**Finding among crystals of space group R3 a crystal with a given formation energy**

This search looks among 10 crystals of space group R3 for one whose formation energy equals -0.4273 eV/atom, within 0.0900 eV/atom. Candidates are calculated one after the other with PBEsol in GPAW 26.7.0.

Before the search begins, the mean nearest-neighbour distance of each candidate is taken from earlier calculations and listed in the table that follows.

| candidate | mean nearest-neighbour distance (Å) |
|---|---|
| Fe3RuPb4 | 2.63 |
| Zn2CdO3 | 2.00 |
| ZnCdSi2Se6 | 2.42 |
| NaLiTa2O6 | 1.99 |
| Fe3SO6 | 1.76 |
| Ru3WGe4 | 2.45 |
| HfZn2SnO6 | 2.00 |
| Co3MoSi3Ge | 2.33 |
| Si3Pb3N8 | 1.84 |
| Fe3RuSi4 | 2.29 |

Earlier results for crystals of space group R3 show that those with a larger mean nearest-neighbour distance mostly have a higher formation energy. The next candidate is chosen with this in mind.

For the first candidate, Fe3RuPb4, the calculation gives 0.5107 eV/atom.

The result is above the target. The search therefore moves to a crystal with a smaller mean nearest-neighbour distance, Co3MoSi3Ge (2.33 Å), which gives -0.4252 eV/atom.

This crystal is the one that was looked for, so the search ends here.